**Pressure required for a target lattice parameter c of TiCu (P4/nmm)**

At which pressure does the lattice parameter c of TiCu (P4/nmm) reach 5.67 Å, within 0.01 Å? Calculations with PET-MAD-S 1.6 in UPET 0.3.1 answer this. Calculations are available only at 0, 4, 8 and 16 GPa.

The search begins at 0 GPa, giving 5.84 Å. The value so far is too high. Since pressure usually shortens the lattice parameters, the next setting is 4 GPa, which gives 5.79 Å.

A straight line through the last two runs reaches the target at about 13.6 GPa. The nearest available setting, 16 GPa, gives 5.67 Å. This meets the target within the tolerance, and no further runs are needed.